## Finding the biaxial strain in the (001) plane that gives Si2GeSn (P-4m2) a chosen maximum zone-centre phonon frequency without LO shift

Our goal: tune the biaxial strain in the (001) plane until the maximum zone-centre phonon frequency without LO shift of Si2GeSn (P-4m2) comes to 385.50 cm⁻¹, to within 1.00 cm⁻¹. Each run is an LDA calculation done in VASP 6.6.1. The settings we can run are -2.4, -1.2, 0, +1.2 and +2.4 %, and those are the only ones available to us.

Starting at 0 %, we get 378.88 cm⁻¹. Too low so far, and one run doesn't tell us the direction. We try -2.4 % next and get 389.13 cm⁻¹.

If we draw a straight line through the last two points, it hits the target near -1.6 %. So we run at -1.2 %, the closest available setting, and get 385.34 cm⁻¹. This is close enough to 385.50 cm⁻¹, and we can stop after three runs.